To find which of 9 crystals of space group P-4m2 that contain carbon has a volume per atom of 20.48 Å³ within 0.50 Å³, I calculated the volume per atom for one candidate at a time with PBEsol in VASP.

The table below gives the known mean atomic mass of each candidate.

```
candidate	mean atomic mass (u)
Ge3C	57.48
La3Mn3Al2C2	65.95
Pb3C	158.40
Si3C	24.07
ZrTaC2	74.05
Ca3Hf3Pb2C2	109.41
Sn3C	92.04
Al2CO	20.49
TiSiC2	24.99
```

Earlier results for crystals of space group P-4m2 that contain carbon show that those with a higher mean atomic mass mostly have a larger volume per atom. That is a useful guide when choosing the next candidate.

The calculation for ZrTaC2, the first candidate, gives 14.86 Å³. We are below the target, so I chose Ca3Hf3Pb2C2, which has a higher mean atomic mass (109.41 u). The calculation gives 20.48 Å³. So this crystal is the one, found after two runs.